Selecting a crystal from tin-doped crystals by its substitution energy

The target is a substitution energy of 5.388 eV, within 0.060 eV, and the candidates are 11 tin-doped crystals. Calculations with SevenNet-l3i5 in SevenNet 0.13.0 are run for one candidate after another.

Before the search begins, the distance to the site's neighbours of each candidate is taken from earlier calculations and listed in the table that follows.

```
candidate	crystal structure	defect	mean distance to neighbours (Å)
LaNbO4	I4_1/a	Sn-doped, cell of 24 atoms	1.9930
Th2GaH4	I4/mcm	Sn-doped, cell of 42 atoms	3.2286
GaNO4	I-4	Sn-doped, cell of 24 atoms	2.0356
Cs3Sb2Br9	P-3m1	Sn-doped, cell of 28 atoms	2.8439
ScAlBi2O6	R-3	Sn-doped, cell of 40 atoms	2.3099
AlGaIn2O6	P-6m2	Sn-doped, cell of 30 atoms	2.1515
GaCuHg2Se4	I-4	Sn-doped, cell of 40 atoms	2.6171
GaAlAs2	P3m1	Sn-doped, cell of 36 atoms	2.6528
NiPdGe	P4/nmm	Sn-doped, cell of 24 atoms	2.6344
Cr4AlCuS8	F-43m	Sn-doped, cell of 28 atoms	2.5952
Al2Ir	P4/mmm	Sn-doped, cell of 24 atoms	2.9467
```

Earlier results for tin-doped crystals show that those with a larger distance to the site's neighbours mostly have a lower substitution energy. The next candidate is chosen with this in mind.

1. The first calculation is for Sn-doped GaCuHg2Se4. Its substitution energy comes out as 0.676 eV.
2. Because the value is too low, the search turns to Sn-doped LaNbO4, which has a smaller distance to the site's neighbours (1.9930 Å). The calculation gives 5.423 eV.

The search is complete after two runs, because this crystal matches the target within the tolerance.